Screening of crystals of two elements for bulk modulus

Which of 11 crystals of two elements has a bulk modulus of 225.80 GPa, to within 7.00 GPa? To answer this, the bulk modulus is calculated for individual candidates in turn, using PET-MAD-S 1.6 in UPET 0.3.1.

The candidates and their mean nearest-neighbour distance, as obtained in earlier calculations, are listed in the table below.

| candidate | mean nearest-neighbour distance (Å) |
|---|---|
| TcO3 (ReO3 type) | 1.87 |
| ZrAg (P4/nmm) | 2.91 |
| AgSn3 (Cu3Au type) | 3.26 |
| LaBi (NiAs type) | 3.36 |
| GaAs (rock salt) | 2.66 |
| SiGe (Cm) | 2.38 |
| Th2Ag (I4/mcm) | 3.11 |
| NbW5 (Cmmm) | 2.74 |
| CdPt3 (Cu3Au type) | 2.83 |
| NbBi (I4_1md) | 2.87 |
| Ta2C (P-31m) | 2.17 |

The selection relies on a trend seen in earlier results for crystals of two elements: those with a larger mean nearest-neighbour distance mostly have a lower bulk modulus.

For Th2Ag, the first candidate, the calculated bulk modulus is 72.00 GPa. The result lies below the target, so SiGe is taken next because of its smaller mean nearest-neighbour distance of 2.38 Å. It gives 77.64 GPa. With the result too low, a candidate with a smaller mean nearest-neighbour distance is selected, namely TcO3 at 1.87 Å. It yields 227.39 GPa. This crystal meets the target of 225.80 GPa within the tolerance and is the one sought.